This search determines which of 10 crystals of space group Fm-3m reaches an effective electron mass of 0.374 mₑ within 0.020 mₑ. The effective electron mass is obtained with LDA in SIESTA 5.4.2, for one candidate per run.

Earlier calculations give the following values of band gap for the candidates.

```
candidate  band gap (eV)
CaLi6Cl8           6.175
Ba2ZrTiO6          2.323
Ba2ZrHfO6          3.253
Sr2SiGeO6          1.248
Cs2CdPbI6          0.913
TiSnPb2O6          2.573
K2TaNbO6           1.679
Ba2TiPbO6          1.416
Ba2TaAlO6          3.577
KBa2BrO6           1.387
```

In earlier results for crystals of space group Fm-3m, crystals with a larger band gap mostly also had a larger effective electron mass, and this is used to direct the search.

1. The first candidate is Ba2ZrTiO6. Its effective electron mass is 0.545 mₑ.
2. To lower the result, K2TaNbO6 is chosen, whose band gap is smaller (1.679 eV). Its value is 0.363 mₑ.

This crystal is the one sought, and the search ends.